**Selection of crystals with the wurtzite structure by band gap**

The question was which of 10 crystals with the wurtzite structure had a band gap of 0.97 eV, within 0.07 eV. It was answered by B3LYP calculations in PySCF, one candidate after another. Before these calculations, all structures were relaxed with PBEsol.

The mean atomic mass was available for all candidates before the search and is shown in the following table.

| candidate | mean atomic mass (u) |
|---|---|
| InN | 64.4 |
| HgTe | 164.1 |
| CuCl | 49.5 |
| BP | 20.9 |
| ZnO | 40.7 |
| CdO | 64.2 |
| AlSb | 74.4 |
| GaSb | 95.7 |
| GeC | 42.3 |
| GaP | 50.3 |

The choice of the next candidate was guided by earlier results for crystals with the wurtzite structure: in these, a higher mean atomic mass was mostly found together with a smaller band gap.

1. First, CuCl was calculated, giving 2.11 eV.
2. Being too high, this pointed to a crystal with a higher mean atomic mass. The choice was GaSb, with 95.7 u, and it gave 0.95 eV.

This crystal satisfied the target within the tolerance, and no further candidates were checked.